Runs in GPAW with PBEsol are used to find the biaxial strain in its plane at which the electron affinity of Sb2Te3 (single layer) comes to 4.371 eV, to within 0.050 eV. Calculations are limited to 0, +1.5, +3 and +6 %.

The search begins at 0 %, which gives 4.263 eV. The first run used the setting at one end of the range, and its value was too low. Only settings on one side remain, so +1.5 % is next. It gives 4.508 eV. Closest result: 0 %, at 4.263 eV. It is still outside the tolerance. The target of 4.371 eV falls between the results for the neighbouring settings 0 % and +1.5 %, and a straight line between them reaches it at about +0.7 %. No setting fits.